Here it is shown how one of 11 crystals that contain selenium can be found with a band gap within 0.1 eV of 1.3 eV. Each calculation is made with HSE06@PBE in GPAW 26.7.0 and covers a single candidate. A different method, PBE, had been used to relax the crystal structures before these calculations were made. The table below gives the known mean atomic mass of all candidates.

```
candidate,structure,mean atomic mass (u)
WSe3,P4/ncc,105
K2ZrZnSe4,F-43m,69
ZnCd4Se5,Imm2,91
Ga2Tl2Te3Se,Pma2,126
SnSe2,Fd-3m,92
Li3PSe4,I-42m,46
Zn2Cd2HgSe5,Cm,95
Cd3Se2S,P3m1,88
NaLuSe2,R-3m,89
Si2SnSe6,C2,72
Mg5ZnSe6,R3,55
```

In earlier results for crystals that contain selenium, crystals with a higher mean atomic mass mostly showed a smaller band gap. Candidates are therefore picked with this trend in mind.

The calculation is first made for Zn2Cd2HgSe5, giving 1.1 eV. The value is too low. The next candidate is therefore NaLuSe2, whose mean atomic mass of 89 u is lower, and 2.9 eV is found for it. If a straight line is drawn through the last two results, the target is expected at a mean atomic mass of about 94 u. The closest candidate left is SnSe2 (92 u), for which 0.9 eV is obtained. This result is too low, so a crystal with a lower mean atomic mass is chosen next: ZnCd4Se5, whose mean atomic mass is 91 u. It gives 1.4 eV. The target, 1.3 eV, is met within the tolerance, so the search ends with this crystal after four runs.